Search over biaxial strain in the (001) plane for a given minimum direct gap of CdMoTeO6 (P-42_1m)

This search varies the biaxial strain in the (001) plane for CdMoTeO6 (P-42_1m). The target minimum direct gap is 3.246 eV, within 0.003 eV. Each run is a calculation with PBE+D3(BJ) in GPAW. The choice of setting is limited to -1.2, 0, +1.2 and +2.4 %.

The search starts at 0 %. The result is 3.223 eV. This is too low. The direction is not yet known, so a second run is made at +1.2 %. It gives 3.247 eV. The target 3.246 eV is met within the tolerance. The search ends here. Interpolation between the runs puts exactly 3.246 eV at about +1.15 %.